# Search over strain along [001] under uniaxial stress for a target uniaxial stress in ZnSiO3 (Cm)

Search log for ZnSiO3 (Cm): which strain along [001] under uniaxial stress gives a uniaxial stress of −1.43 GPa, with a tolerance of 0.20 GPa? Each point is a PBEsol calculation in the unnamed plane-wave code. We can run at -2, -1, +1 and +2 %, with nothing in between.

Starting point −1 % yields −0.81 GPa. Because more stretching needs more tensile stress, a value that is too high means stepping toward −2 %. Result: −1.39 GPa. Close enough to −1.43 GPa. Done after two runs.